### Reaching a chosen strain normal to the plane in Ti5NbC2N2 (C2) by adjusting the biaxial strain in the (001) plane

We determine the biaxial strain in the (001) plane at which the strain normal to the plane of Ti5NbC2N2 (C2) reaches 0.657 % within 0.100 %, using PET-OMat-S calculations in UPET. Runs are available at -2, -1, +1 and +2 % and at no intermediate values.

A first calculation at -2 % returns 1.342 %.

Because a crystal that is stretched in a plane usually gets thinner across it, a result that is too high points to -1 % as the next setting. This run gives 0.671 %.

Since this matches the target of 0.657 % within the tolerance, no further runs are needed.